Target: an ionisation energy of 6.41 eV, within 0.10 eV, among 13 films with (110) faces. Each candidate is calculated in turn with revPBE in GPAW. The crystal structures had been relaxed with PBEsol before these calculations. From earlier calculations, the band gap of each candidate is:

```
candidate         crystal structure                    film  band gap (eV)
GaP(110)                zinc blende                   7.7 Å            1.3
Zn2TeSe(110)                      –  8 Å, Te at the surface            1.8
ZrO2(110)                  I4_1/amd                   8.5 Å            3.4
CdGeAs2(110)                      –  8 Å, As at the surface            0.6
Cd2Ge2BiAs3(110)                  –  8 Å, Bi at the surface            0.4
AgGaS2(110)                   I-42d                  10.0 Å            1.8
ScInN2(110)                  P4/mmm                   9.1 Å            0.1
NaCl(110)                 rock salt                   4.0 Å            4.6
Zn2SeO(110)                       –   8 Å, O at the surface            0.6
CsCl(110)                 CsCl type                  14.4 Å            4.4
ZnSe(110)                         –  8 Å, Se at the surface            2.1
WSnTe2S2(110)                  Imm2                   5.4 Å            0.5
CaYAsS(110)                  P4/mmm                   8.5 Å            0.4
```

Earlier results for films with (110) faces show that those with a larger band gap mostly have a higher ionisation energy. This guides the choice of candidates. A first calculation for Cd2Ge2BiAs3(110) returns 4.29 eV. With the result too low, the search moves to CsCl(110), whose band gap is 4.4 eV, a larger value. It yields 5.31 eV. That is too low, so a crystal with a larger band gap is next: NaCl(110), with a band gap of 4.6 eV. It gives 6.41 eV. That matches the target of 6.41 eV, and the search ends after three runs.